Target: a volume per atom of 15.27 Å³ within 1.00 Å³, among 10 crystals that contain strontium. Each candidate is calculated in turn with LDA in GPAW 26.7.0. Already known for all candidates is the mean atomic mass:

```
candidate          mean atomic mass (u)
BaSrFeH6 (F-43m)                     32
SrCd2Si2 (I4/mmm)                    74
SrTiO3 (I4/mcm)                      37
Ba3SrTe4 (Pm-3m)                    126
Sr2CaF6 (P-3m1)                      37
BaSrTe2 (P4/mmm)                    120
SrPd2Ge2 (I4/mmm)                    89
Sr2FeH6 (Fm-3m)                      26
SrMg (CsCl type)                     56
SrFe2P2 (I4/mmm)                     52
```

The choice is guided by earlier results for crystals that contain strontium: where the mean atomic mass is higher, the volume per atom is mostly larger as well.

Starting with BaSrFeH6 gives 11.78 Å³. Too low. Next is SrTiO3, whose mean atomic mass is higher at 37 u, giving 11.48 Å³. The result for SrTiO3 goes the wrong way, showing that mean atomic mass is not all that counts. The search continues. To bring the value up, SrFe2P2 with a higher mean atomic mass (52 u) is calculated next: 15.43 Å³. The value falls inside the tolerance, so the search stops with this crystal.